The goal is a crystal with a net spin moment per atom of 0.4 μB, within 0.1 μB, from a pool of 10 crystals that contain iron. Calculations with r2SCAN, run in the unnamed plane-wave code, check the candidates one by one.

Earlier calculations supply one number per candidate, the density of states near the Fermi level:

| candidate | structure | DOS within 0.2 eV of the Fermi level (states/eV per atom) |
|---|---|---|
| Fe2Co3Au3 | P4mm | 0.607 |
| Fe2CoPt5 | I4/mmm | 0.484 |
| Fe2Co3Ag3 | P4mm | 0.616 |
| FeCoB2 | Pmn2_1 | 0.445 |
| MnAlFe2 | Heusler | 0.910 |
| Sr2TiFeO6 | Fm-3m | 0.142 |
| Fe2SnPbO6 | P4/mmm | 0.280 |
| FeCo2Pb | Heusler | 0.169 |
| GaFe2Pt | F-43m | 0.495 |
| Ba2Fe2H2Se2O | I4/mmm | 0.236 |

A pattern from earlier results for crystals that contain iron helps here: those whose density of states near the Fermi level is higher mostly have a net spin moment per atom that is larger.

We begin with FeCo2Pb. Its net spin moment per atom comes out as 1.5 μB. Since the result is too high, the search turns to Sr2TiFeO6, whose density of states near the Fermi level is lower at 0.142 states/eV per atom. Its result is 0.4 μB. This is the crystal the search was looking for, found after two runs.